Task: find the thickness of a film with (10-10) faces at which the mean nearest-neighbour distance of W2Mo (P-3m1) reaches 2.701 Å, within 0.004 Å. Calculations with EAM in LAMMPS. Runs are available only at 3.8, 7.7, 11.5 and 15.4 Å.

Start at 7.7 Å. Result: 2.668 Å. Low by more than the tolerance. Second point at 3.8 Å: 2.617 Å. Reverse direction, to 15.4 Å: 2.702 Å. 15.4 Å gives 2.702 Å, which meets the target of 2.701 Å. Three runs in total.